The task is to find the thickness of a film with (001) faces at which SiO2 (P4_12_12) has a mean nearest-neighbour distance of 1.5960 Å, within 0.0007 Å, using PBE calculations in VASP 6.6.1. The search is confined to 7.1, 8.9, 10.7 and 12.4 Å, as these are the only settings at which runs can be made.

The search opens at 10.7 Å, with a result of 1.6005 Å. That is too high, and one run does not show which way to go, so a second run is made at 7.1 Å. It gives 1.5891 Å. With the target somewhere between the runs at 7.1 Å and 10.7 Å, a calculation at 8.9 Å follows and yields 1.5962 Å. Close enough: the search is complete.

Here are all of those runs side by side, in the order in which they were carried out.

| thickness (Å) | mean nearest-neighbour distance (Å) |
|---|---|
| 10.7 | 1.6005 |
| 7.1 | 1.5891 |
| 8.9 | 1.5962 |